I go through 12 films that contain tellurium one by one, calculating the electron affinity with PBEsol in Quantum ESPRESSO, until one is within 0.040 eV of 3.142 eV.

Table of band gap for the candidates, taken from earlier calculations:

```
candidate	crystal structure	film	band gap (eV)
AgInTe2(11-20)	R3m	4.6 Å	1.57
Y2TeO6(10-11)	R-3	9.8 Å	2.86
Sb4Te5Se(010)	C2/m	8.5 Å	0.59
Zn3Te2S(11-20)	P3m1	8.3 Å	1.81
Cu2GeTe3(100)	Imm2	4.3 Å	0.42
HgTe(10-10)	wurtzite	4.0 Å	0.95
Pb2TeS(11-20)	R-3m	4.4 Å	1.48
Zn5Te2Se3(100)	Imm2	6.2 Å	1.73
ZnTe(110)	zinc blende	17.1 Å	1.56
MgHg2Te2S(100)	Imm2	6.7 Å	0.63
Zn3Te2Se(10-10)	–	11 Å, Se at the surface	1.52
Cd2Pb3Te2S3(11-20)	R3m	6.3 Å	0.30
```

Earlier results for films that contain tellurium show that those with a larger band gap mostly have a smaller electron affinity. I use this to choose the next candidate. I begin with Zn3Te2S(11-20) and get 3.579 eV. Too high. I switch to a larger band gap, choosing Y2TeO6(10-11) at 2.86 eV: 3.147 eV. This crystal meets the target of 3.142 eV, and the search is over.